The question in this section is which of 11 crystals of two elements has a longitudinal speed of sound of 5.5 km/s, to within 0.1 km/s. The longitudinal speed of sound was calculated one candidate at a time with MACE-MPA-0 in MACE 0.3.16.

The following table shows the volume per atom of each candidate, which was obtained in earlier calculations.

| candidate | structure | volume per atom (Å³) |
|---|---|---|
| SnO2 | rutile | 12.5 |
| MnNi5 | Cmmm | 11.3 |
| ScPt5 | P6/mmm | 17.9 |
| Al2Ru | I4/mmm | 13.8 |
| GaSb | wurtzite | 29.7 |
| CdS | zinc blende | 26.3 |
| FeMo | CsCl type | 13.4 |
| Cu3Ag | Cu3Au type | 13.6 |
| PtRu9 | P-6m2 | 14.0 |
| Nb2W3 | Fmmm | 16.8 |
| CuRu | P3m1 | 13.1 |

Among crystals of two elements, previous results show that the longitudinal speed of sound is mostly lower where the volume per atom is larger, so the choice was guided by the volume per atom.

First, Al2Ru was calculated, and the result is 7.2 km/s. Since the result is too high, I moved to CdS, whose volume per atom is larger at 26.3 Å³, and this gives 3.9 km/s. The value is below the target, so the next candidate has a smaller volume per atom. This is ScPt5 (17.9 Å³), which gives 4.1 km/s. The result falls short of the target, so PtRu9 was chosen for its smaller volume per atom (14.0 Å³). It gives 6.7 km/s. Based on a straight line through the last two results, the volume per atom needed is about 15.8 Å³. The closest remaining candidate is Nb2W3 (16.8 Å³), giving 5.5 km/s. This is close enough to 5.5 km/s to meet the tolerance, so this crystal is the one that was wanted.